**Matching a wanted volume per atom for Si12Ge3Sn (Cm) by adjusting the biaxial strain in the (100) plane**

Question: at which biaxial strain in the (100) plane does the volume per atom of Si12Ge3Sn (Cm) reach 21.74 Å³, within 0.03 Å³? We answer it with calculations using PBEsol in the unnamed plane-wave code. The available settings are 0, +0.8, +1.6 and +2.4 %. There are no runs at any other setting.

Starting point: 0 %, which gives 21.27 Å³.

The value so far is too low. Since stretching a crystal usually gives it more volume, the next setting to try is +0.8 %, on the side that this points to. It gives 21.49 Å³.

A linear estimate from the last two runs gives about +1.71 %. The closest available setting is +1.6 %, and it gives 21.73 Å³.

That is within the tolerance, so the search stops here.